Searching single layers for a wanted in-plane Young's modulus

Target: an in-plane Young's modulus of 124.0 N/m, within 3.0 N/m, among 13 single layers. Each candidate is calculated separately with PBEsol in GPAW.

The table lists the mean nearest-neighbour distance of each candidate, known from previous calculations.

```json
[
  {"candidate": "Ga3In3Te3Se2S", "mean nearest-neighbour distance (Å)": 2.579},
  {"candidate": "PbClF", "mean nearest-neighbour distance (Å)": 2.675},
  {"candidate": "CrGaS2Cl2", "mean nearest-neighbour distance (Å)": 2.377},
  {"candidate": "Nb2SeS3", "mean nearest-neighbour distance (Å)": 2.476},
  {"candidate": "BiSbSe3", "mean nearest-neighbour distance (Å)": 2.844},
  {"candidate": "InBiPCl", "mean nearest-neighbour distance (Å)": 2.742},
  {"candidate": "SrBi2Se4", "mean nearest-neighbour distance (Å)": 2.938},
  {"candidate": "PbSb2Te4", "mean nearest-neighbour distance (Å)": 3.056},
  {"candidate": "ZnAl2S4", "mean nearest-neighbour distance (Å)": 2.260},
  {"candidate": "Si5C3", "mean nearest-neighbour distance (Å)": 1.858},
  {"candidate": "Mo2Te2SeS", "mean nearest-neighbour distance (Å)": 2.520},
  {"candidate": "AlBP2", "mean nearest-neighbour distance (Å)": 1.964},
  {"candidate": "NiBrCl", "mean nearest-neighbour distance (Å)": 2.414}
]
```

For single layers, previous results show the in-plane Young's modulus is mostly lower where the mean nearest-neighbour distance is larger. We use this to pick the next candidate.

The first run is for Ga3In3Te3Se2S: 52.1 N/m. Too low. Going to a smaller mean nearest-neighbour distance, I picked AlBP2 (1.964 Å), which gives 81.9 N/m. That's too low, so next is a crystal with a smaller mean nearest-neighbour distance: Si5C3, at 1.858 Å. It gives 123.9 N/m. This crystal fits the target of 124.0 N/m. The search ends here.